Sought: the biaxial strain in the (001) plane at which the strain normal to the plane of BaSn2PbO6 (Amm2) reaches −0.8 %, within 0.1 %. This is answered by calculations with rev-vdW-DF2 in VASP 6.6.1. Runs can be performed at the following settings only: -1.6, -0.8, +0.8 and +1.6 %.

First, +0.8 % is tried, giving −0.5 %.

So far the result is too high. It is known that a crystal that is stretched in a plane usually gets thinner across it. The next setting was therefore +1.6 %, which gave −1.0 %. +0.8 % and +1.6 % are neighbouring settings. The target of −0.8 % lies between their results, but neither is within the tolerance. The closest is +1.6 %, with −1.0 %. Linear interpolation between the two results puts the target at about +1.28 %.